We look for a density of 11.0 g/cm³, within 0.2 g/cm³, among 15 crystals that contain silicon. Each candidate is calculated separately. The method is rev-vdW-DF2, the program VASP.

For each candidate we already know the mean atomic mass:

| candidate | structure | mean atomic mass (u) |
|---|---|---|
| SiSnC2 | P-3m1 | 42.70 |
| SiPbCO | P3m1 | 65.82 |
| Si3GeC2 | P6_3mc | 30.15 |
| SiPbC2 | P-6m2 | 64.83 |
| Hf3Si3N8 | R-3m | 52.27 |
| TaSi4Ge2C3 | P3m1 | 47.46 |
| Si6GeSnO16 | C2/m | 25.66 |
| Si5SnPbC5 | P3m1 | 43.87 |
| Si2Te5SeC | P3m1 | 87.24 |
| HfTa3Si4 | Pm | 104.21 |
| Hf2Si4Ge3C3 | P3m1 | 60.27 |
| BeAu2SiC2 | P-6m2 | 75.84 |
| SiTe2 | Ibam | 94.43 |
| SiP2C | Pmn2_1 | 25.51 |
| Si2Ge2Se7S | Cm | 65.52 |

For crystals that contain silicon, earlier results link mean atomic mass and density. Where the mean atomic mass is higher, the density is mostly higher too. This helps us pick candidates. The search begins with Si2Ge2Se7S, which gives 4.9 g/cm³. The value is below the target. Next comes SiTe2, whose mean atomic mass is higher at 94.43 u. The result is 4.7 g/cm³. This goes against our guide. The result for SiTe2 is further from the target. Clearly the mean atomic mass does not decide everything. The search goes on. Since the value lies below the target, we turn to HfTa3Si4, whose mean atomic mass is higher at 104.21 u. It gives 11.0 g/cm³. This is the crystal we want. It took three runs to find it.